The question is which of 12 crystals that contain cobalt has a maximum zone-centre phonon frequency without LO shift of 290 cm⁻¹, within 7 cm⁻¹. We calculate the maximum zone-centre phonon frequency without LO shift one candidate at a time with PET-OMat-S in UPET 0.3.1.

Each candidate's mean atomic mass is known beforehand and is listed here.

```
candidate	mean atomic mass (u)
Co4Pd (I4/mmm)	68.43
CoNi3 (R-3m)	58.75
TiAlCoW (Pmmm)	79.41
Co2Ni5 (Immm)	58.76
Co10NiPt5 (Pm)	101.46
FeCo6Pt (P4/mmm)	75.57
Co2NiPtAs2 (P-62m)	86.91
Co4Si3Ge (Pm)	49.08
CoPtSi2Ge2 (R-3m)	75.91
CoRh (CsCl type)	80.92
Ta2CoCu (P4/mmm)	121.09
TiIn2CoN4 (P-6m2)	49.06
```

For crystals that contain cobalt, earlier results point to a trend: as the mean atomic mass goes up, the maximum zone-centre phonon frequency without LO shift mostly goes down. So a higher mean atomic mass suggests a lower maximum zone-centre phonon frequency without LO shift, and we pick accordingly.

1. For the first candidate, Co4Pd, the maximum zone-centre phonon frequency without LO shift is 244 cm⁻¹.
2. We fell short, so the next pick has a lower mean atomic mass. That is CoNi3, with 58.75 u, giving 294 cm⁻¹.

So this is the one, and the search ends here.